We want the density of ScGa2InO6 (R3) at 5.972 g/cm³, within 0.009 g/cm³, and need the biaxial strain in the (0001) plane that gets us there. Method: SevenNet-0+D3(BJ), program: SevenNet. The available settings are limited to -1.5, -0.75, 0, +0.75 and +1.5 %, and the answer must be sought among these.

Run 1 at +0.75 % gives 5.876 g/cm³. With the value too low and knowing that stretching a crystal usually lowers its density, we step over to 0 %. That run gives 5.921 g/cm³. Drawing a straight line through the last two points puts the target near -0.85 %. So next is -0.75 %: 5.967 g/cm³. This falls within the tolerance of the target, and the search ends after three runs.

For the record, every run described so far is listed below in the order it was done.

| strain (%) | density (g/cm³) |
|---|---|
| 0.75 | 5.876 |
| 0 | 5.921 |
| -0.75 | 5.967 |